The question here is which of the 12 crystals with the half-Heusler structure comes to a minimum optical phonon frequency of 95.39 cm⁻¹, to within 5.00 cm⁻¹. Calculations are done one candidate at a time, with LDA in VASP 6.6.1.

Values of mean nearest-neighbour distance from earlier calculations are listed for every candidate below.

| candidate | mean nearest-neighbour distance (Å) |
|---|---|
| CeSeO | 2.68 |
| LiAlGe | 2.56 |
| NiGeAs | 2.47 |
| MgInGe | 2.83 |
| CdAgSb | 2.81 |
| LiZnAs | 2.52 |
| LaPtBi | 2.95 |
| CsKO | 2.86 |
| PtMoSi | 2.53 |
| HfRhSb | 2.68 |
| ZrPtGe | 2.64 |
| AuSiAs | 2.65 |

Earlier results for crystals with the half-Heusler structure show that those with a larger mean nearest-neighbour distance mostly have a lower minimum optical phonon frequency, and this guided the choice of candidates.

1. NiGeAs is calculated first and gives 156.42 cm⁻¹.
2. With the result too high, the next choice is ZrPtGe, which has a larger mean nearest-neighbour distance (2.64 Å). The calculation gives 180.20 cm⁻¹.
3. Contrary to the rule of thumb, ZrPtGe ended up further from the target. Evidently mean nearest-neighbour distance is not all that counts. The search goes on. To bring the value down, a candidate with a larger mean nearest-neighbour distance is needed. CsKO, whose mean nearest-neighbour distance is 2.86 Å, gives 131.73 cm⁻¹.
4. Too high. Moving to a larger mean nearest-neighbour distance, the search takes LaPtBi, at 2.95 Å, which returns 92.46 cm⁻¹.

At 92.46 cm⁻¹, LaPtBi is close enough to 95.39 cm⁻¹, which concludes the search after four runs.